**Screening crystals that contain lanthanum for a target maximum zone-centre phonon frequency without LO shift**

The task is to find which of 9 crystals that contain lanthanum has a maximum zone-centre phonon frequency without LO shift of 253 cm⁻¹, within 7 cm⁻¹. We shall calculate the maximum zone-centre phonon frequency without LO shift with PET-MAD-S 1.6 in UPET, taking one candidate after another. The table below lists the volume per atom of each candidate, taken from earlier calculations.

```
candidate           volume per atom (Å³)
SrLa (R-3m)                         42.5
La2SeNF (C2/m)                      22.2
La2AlAs3 (P-6m2)                    26.1
BaLaAg10 (Pmmm)                     22.4
LaYP2 (P4/mmm)                      25.4
La2CdPd2 (P4/mbm)                   24.7
LaYNi2Se6 (P4/mmm)                  20.9
SrLaBi (I4/mmm)                     36.3
LaGa3Au (I-4m2)                     20.2
```

We can use earlier results for crystals that contain lanthanum here: those with a larger volume per atom mostly have a lower maximum zone-centre phonon frequency without LO shift, so this guides the choice. The search starts with La2SeNF, for which we obtain 499 cm⁻¹. That is too high, so we pick a crystal with a larger volume per atom: SrLaBi, whose volume per atom is 36.3 Å³. It gives 118 cm⁻¹. That is too low, so we pick a crystal with a smaller volume per atom: La2AlAs3, whose volume per atom is 26.1 Å³. It gives 254 cm⁻¹. This is within the tolerance, so this crystal is the one we were looking for.